For BiVO4 (I4_1/amd), I determine with r2SCAN calculations in VASP the biaxial strain in the (001) plane at which the minimum direct gap comes to 3.07 eV within 0.02 eV. The settings available to me were -2.4, -1.2, 0, +1.2 and +2.4 %, and I have no results in between.

A first calculation at 0 % results in 2.85 eV. Since the result is too low and one run does not indicate the direction, I add a run at +1.2 %, which gives 2.96 eV. A linear estimate from the last two points gives about +2.4 %. I therefore run at +2.4 %, the nearest available setting, and get 3.07 eV. This matches the target of 3.07 eV within the tolerance, so I stopped the search after three runs.